Which share of Hf replaced by Ti gives HfSiC2 (R3m) a lattice parameter c of 16.8318 Å, within 0.0400 Å? Runs with PBE in GPAW settle this. Restrict the search to 0, 33.3, 66.7 and 100 %, since these are the only settings at which runs can be carried out.

The first run, at 33.3 %, gives 16.6037 Å. Too low, but the direction cannot be judged from one point. A second run at 0 % gives 16.8324 Å.

That lies within the tolerance, and the search is complete after two runs. Exactly 16.8318 Å corresponds, by interpolation, to about 0.1 %.